At which share of Mo replaced by Fe does the distance to the site's neighbours of Mo (bcc) reach 2.737 Å, within 0.001 Å? Calculations with PET-OMat-S in UPET 0.3.1 answer this. The available settings are limited to 0, 3.12, 6.25 and 12.5 %.

The first run, at 6.25 %, gives 2.717 Å. This is below the target. To learn which way to go, a second run is made at 3.12 %. It gives 2.722 Å. The direction was right, but the step was too small. The next run is at 0 % and gives 2.737 Å. This is within the tolerance. The search ends.